# Which of the crystals that contain magnesium comes closest to a target Young's modulus?

We look for a crystal with a Young's modulus of 123 GPa, give or take 6 GPa, among 10 crystals that contain magnesium. The calculations use PBE in VASP and are done for one candidate at a time.

The table below lists the formation energy for each candidate, taken from earlier calculations.

```
candidate,structure,formation energy (eV/atom)
Mg2ZnCdO4,P4/mmm,-1.83
Mg2SeS,P-4m2,-1.33
MgZnCdO3,Imm2,-1.68
MgCdHg2Te3S,Pm,-0.42
Mg4ZnS5,C2/m,-1.24
Li4MgHg3,Im-3m,-0.32
Mg2ZnCdTe2Se2,Cmm2,-0.79
MgTiB4,Immm,-0.53
MgCd2HgSe4,Amm2,-0.67
MgZnGe2O6,R3,-1.85
```

Since earlier results for crystals that contain magnesium show the Young's modulus mostly falling as the formation energy rises, we choose candidates with this in mind.

A calculation for MgCd2HgSe4 comes first and yields 40 GPa. The value falls short, which points to a crystal with a lower formation energy. For Mg4ZnS5 (formation energy −1.24 eV/atom) the calculation yields 121 GPa. This crystal meets the requirement, and we stop here after two runs.